# Density of CaF2 (fluorite) as a function of biaxial strain in the (001) plane

Which biaxial strain in the (001) plane brings the density of CaF2 (fluorite) to 3.201 g/cm³? We accept results within 0.007 g/cm³. Each run is done with UPET 0.3.1 at the PET-OMat-S+D3(BJ) level. Only the settings -1, 0, +1 and +2 % are available for runs.

The search begins at 0 %, with a result of 3.158 g/cm³.

The last result is too low. The relevant physics is that stretching a crystal usually lowers its density. −1 % lies on the side this suggests. Its result is 3.204 g/cm³.

This value is close enough to the target of 3.201 g/cm³. The search took two runs.

For exactly 3.201 g/cm³, interpolation gives a setting of about −0.93 %.